### Picking one of the crystals that contain titanium by its density of states near the Fermi level

The goal is to find which of 12 crystals that contain titanium has a density of states near the Fermi level of 0.759 states/eV per atom, within 0.040 states/eV per atom. The density of states near the Fermi level is calculated with PBEsol in Quantum ESPRESSO, one candidate at a time. Earlier calculations provide the mean nearest-neighbour distance of all candidates. These values are listed below.

| candidate | structure | mean nearest-neighbour distance (Å) |
|---|---|---|
| TiNbGeC | R3m | 2.28 |
| TiTaAlC | P-6m2 | 2.30 |
| TiAlCo2 | P4/mmm | 2.49 |
| ZrHf2TiN4 | R3m | 2.20 |
| TiP2 | P6/mmm | 2.50 |
| Hf3TiC3N | R3m | 2.23 |
| ZrTi2MoN4 | R3m | 2.14 |
| TiMo2 | I4/mmm | 2.68 |
| ScTi6W | P-6m2 | 2.84 |
| Ti3Ta3Al2 | R32 | 2.62 |
| Ba2ScTiO6 | Fm-3m | 2.16 |
| TiCr2WC2 | P4mm | 1.98 |

We use a trend to guide the search. For crystals that contain titanium, earlier results link a larger mean nearest-neighbour distance to a higher density of states near the Fermi level in most cases. The first candidate is ScTi6W. Its density of states near the Fermi level comes out as 1.304 states/eV per atom. The value lies above the target. A crystal with a smaller mean nearest-neighbour distance is therefore next. This is TiAlCo2, at 2.49 Å. The result is 0.696 states/eV per atom. The last two results define a straight line. On this line, the target lies at a mean nearest-neighbour distance of about 2.53 Å. The next candidate is TiP2, with 2.50 Å. It gives 0.773 states/eV per atom. The result lies within the tolerance. This crystal is the answer, found after three runs.